For MgAl2C2 (P-3m1), the mean nearest-neighbour distance is to be brought to 2.0819 Å, within 0.0010 Å, by choosing the strain along [11-20] under uniaxial stress. Calculations with PET-OMat-S in UPET at different settings settle the question. Here the available settings are -3, -2, -1 and 0 %, and results exist for no others.

The first run, at 0 %, gives 2.1109 Å. The result up to now is too high. It is known that stretching a crystal usually moves its atoms apart, so the setting should be changed in that sense, and we therefore try -1 %, obtaining 2.1009 Å.

The linear estimate from the last two runs is about -2.9 %, so the next run is at the nearest available setting, -3 %. It gives 2.0814 Å. This is within the tolerance, so the search ends here after three runs.